## Search among crystals of space group Pm that contain phosphorus for a target band gap

Among 10 crystals of space group Pm that contain phosphorus, the search looks for a band gap of 1.245 eV, allowing 0.050 eV. Each candidate is calculated separately with PBE in FLEUR MaX-R8.1. The structures used here come from a prior relaxation with PBEsol. The following table gives the mean atomic mass of each candidate, known before the search.

| candidate | mean atomic mass (u) |
|---|---|
| AlGa2InAsP3 | 56 |
| In4As3P | 89 |
| Zr4Al2SbP | 71 |
| Al2Ga2AsP3 | 45 |
| Al2In2SbAsP2 | 68 |
| Al2In2BiP3 | 73 |
| TaW3Mo2B2P2 | 101 |
| Co4W4B2AsP | 92 |
| Al2In2As3P | 67 |
| AlInAsP | 62 |

Previous results on crystals of space group Pm that contain phosphorus indicate that the band gap is mostly smaller when the mean atomic mass is higher. This trend directs the search.

The first candidate is AlGa2InAsP3. Its band gap comes out as 1.044 eV.

Since the value is below the target, the search moves to a lower mean atomic mass. Al2Ga2AsP3, at 45 u, yields 1.253 eV.

This matches 1.245 eV within the tolerance. The search ends here.